At which pressure does the density of CaTi2PbSO5 (Amm2) reach 5.153 g/cm³, within 0.030 g/cm³? Calculations with PBE in the unnamed code answer this. Calculations can be done at 0, 2.5, 5 and 10 GPa and at no other setting.

At 10 GPa, the first run gives 5.515 g/cm³. It is known that pressure raises the density. With the current value too high, the search continues at 5 GPa, which yields 5.271 g/cm³.

The last two runs, joined by a straight line, point to about 2.6 GPa. At 2.5 GPa, the nearest setting available, the result is 5.137 g/cm³. With this value the target of 5.153 g/cm³ is met, and no further run is needed.